### The biaxial strain in the (0001) plane that gives Co3RhSi4 (R3) a chosen density

This entry records a search for the biaxial strain in the (0001) plane at which Co3RhSi4 (R3) attains a density of 6.666 g/cm³ to within 0.007 g/cm³, using GFN1-xTB in tblite 0.8.0. Calculations for this entry are available only at 0, +0.8, +1.6 and +2.4 %.

Starting at +1.6 %, the calculation gives 6.580 g/cm³. Given that stretching a crystal usually lowers its density, a result that is too low calls for a move toward +0.8 %. The run there gives 6.624 g/cm³. A linear estimate from the last two results puts the target near +0.04 %, so the next run is at 0 %, the closest setting available, and gives 6.669 g/cm³. This meets the target of 6.666 g/cm³ within the tolerance, and the search is complete.